Find the share of Al replaced by Ga at which LiAlO2 (R-3m) has a volume per atom of 8.61 Å³, within 0.04 Å³. The runs use MACE-MPA-0 in MACE 0.3.16. Only the settings 0, 33.3, 66.7 and 100 % can be used for runs.

Start at 0 %: the result is 8.32 Å³. Since the first run sat at the end of the range and came out too low, the search can move in one direction only. Step: 33.3 %, giving 8.58 Å³. Close enough to 8.61 Å³, within the tolerance. Done.